### Value of the biaxial strain in the (100) plane for a chosen volume per atom in TaAlO4 (Pbcn)

For TaAlO4 (Pbcn), the biaxial strain in the (100) plane is sought at which the volume per atom comes to 10.14 Å³ within 0.02 Å³. The runs use PET-OMat-S in UPET. Calculations are available only at the following settings: -3, -2, -1 and 0 %.

A first run is made at 0 %. It gives 10.29 Å³.

The value so far is too high. Since stretching a crystal usually gives it more volume, the next run uses -2 %, which gives 10.06 Å³.

A straight line through the two latest runs gives about -1.3 %. Rounded to the nearest setting, -1 %, the run yields 10.18 Å³.

The search ends without a setting that meets the target. The settings -2 % and -1 % are adjacent, and their results enclose 10.14 Å³, yet both lie outside the tolerance. Of the two, -1 % comes closest with 10.18 Å³. Interpolating linearly gives about -1.3 %.